**Target mean nearest-neighbour distance for InS (single layer): a scan over strain along the line at right angles to a shortest lattice vector under uniaxial stress**

The target is a mean nearest-neighbour distance of 2.5377 Å for InS (single layer), with a tolerance of 0.0007 Å. The setting varied is the strain along the line at right angles to a shortest lattice vector under uniaxial stress. Each run uses PBE in Quantum ESPRESSO. Calculations could be carried out at -1.6, -0.8, 0, +0.8 and +1.6 % and at no other settings.

A first calculation at 0 % returns 2.5494 Å.

The value obtained so far is too high. Since stretching a crystal usually moves its atoms apart, the search moves to -0.8 %. This run gives 2.5437 Å.

The last two runs suggest, on a straight line, a setting of about -1.64 %. The closest available choice is -1.6 %, which gives 2.5382 Å.

The result falls within the tolerance. In total, the search took three runs.